### Locating the biaxial strain in the (110) plane at which Mg2Si (antifluorite) reaches a target in-plane stress

For Mg2Si (antifluorite), we vary the biaxial strain in the (110) plane until the in-plane stress matches 0.7 GPa within 0.1 GPa. All runs use PBEsol in VASP 6.6.1. The available settings are limited to -1, -0.5, +0.5 and +1 %.

The first run, at -1 %, gives -1.4 GPa. The current value is too low. Since more stretching needs more tensile stress, the next run uses +0.5 % and gives 0.7 GPa. This satisfies the tolerance, and the search concludes.